# Films with (110) faces: screening by ionisation energy

The question here is which of the 13 films with (110) faces comes to an ionisation energy of 5.51 eV, to within 0.10 eV. Calculations are done one candidate at a time, with LDA in VASP. Structures were taken as relaxed with r2SCAN prior to the calculations reported here.

For each candidate, the band gap is already known from earlier calculations and is given here.

| candidate | crystal structure | film | band gap (eV) |
|---|---|---|---|
| GaAs(110) | zinc blende | 10.0 Å | 0.7 |
| BSbO4(110) | I4_1/amd | 8.9 Å | 1.6 |
| NbBiO4(110) | Cmc2_1 | 3.8 Å | 2.9 |
| Cs3AlF6(110) | Fm-3m | 13.0 Å | 5.0 |
| SnSiO4(110) | C222_1 | 15.4 Å | 2.6 |
| InAgSe2(110) | I-42d | 6.4 Å | 1.3 |
| BAs(110) | zinc blende | 15.2 Å | 0.2 |
| ZnS(110) | zinc blende | 11.6 Å | 2.2 |
| SrF2(110) | fluorite | 16.3 Å | 5.6 |
| TaAlO4(110) | I4_1md | 6.9 Å | 3.3 |
| KCl(110) | CsCl type | 7.9 Å | 4.1 |
| CdGeAs2(110) | I-42d | 4.2 Å | 0.9 |
| MgZnO2(110) | P4/mmm | 17.0 Å | 1.4 |

The choice was guided by earlier results for films with (110) faces: where the band gap is larger, the ionisation energy is mostly higher as well.

SnSiO4(110) is calculated first and gives 8.58 eV.

Too high. Moving to a smaller band gap, the search takes BAs(110), at 0.2 eV, which returns 5.33 eV.

Taking the last two results as points on a straight line places the target at a band gap near 0.3 eV. With 0.7 eV, GaAs(110) is the nearest remaining candidate. It gives 5.12 eV.

Against expectation, GaAs(110) took the result away from the target. Clearly more than band gap is involved. The search proceeds with the remaining candidates. With the result too low, the next choice is InAgSe2(110), which has a larger band gap (1.3 eV). The calculation gives 5.89 eV.

Draw a straight line through the last two results. It reaches the target near a band gap of 1.0 eV. The closest remaining candidate is CdGeAs2(110) (0.9 eV), and it gives 5.52 eV.

The search ends with this crystal, whose result is within the tolerance.